Let's find which strain along [100] under uniaxial stress brings the volume per atom of Hf2Ti7 (Amm2) to 17.94 Å³, within 0.02 Å³. The calculations use AM05 in VASP. Runs exist for 0, +1, +2 and +3 %. Those are the only settings we can pick from.

Starting at +2 %, the result is 17.83 Å³.

The current value is too low. It is known that stretching a crystal usually gives it more volume. Following that, the next setting is +3 %, with a result of 17.94 Å³. Since this is within the tolerance of the target value, there is no need for another run.